This search looks for the biaxial strain in the (001) plane at which the minimum optical phonon frequency of NiSi (Pmmn) equals 170.8 cm⁻¹, with a tolerance of 0.5 cm⁻¹. The calculations are done with PBE in VASP. Runs can be performed at -0.75, 0, +0.75 and +1.5 % and at no other settings.

At 0 %, the starting point, the result is 174.0 cm⁻¹.

The value is above the target, but the direction of change is not yet known. At +1.5 %, a second run gives 167.3 cm⁻¹.

A linear estimate from the last two results puts the target near +0.72 %. The closest setting available, +0.75 %, gives 170.8 cm⁻¹.

This meets the tolerance. The search is complete.